**Adjusting the pressure to obtain the required density in CaMnO3 (cubic perovskite)**

For CaMnO3 (cubic perovskite), the pressure is sought at which the density equals 4.72 g/cm³ within 0.01 g/cm³. The search uses PBEsol as implemented in Quantum ESPRESSO 7.5. Calculations can be run only at the following settings: 0, 2.5, 5 and 7.5 GPa.

The search begins at 0 GPa, where the value is 4.66 g/cm³.
It is known that pressure raises the density. With the present value too low, the search therefore moves to 2.5 GPa, which returns 4.72 g/cm³.
The target is reached to within tolerance, and the search ends.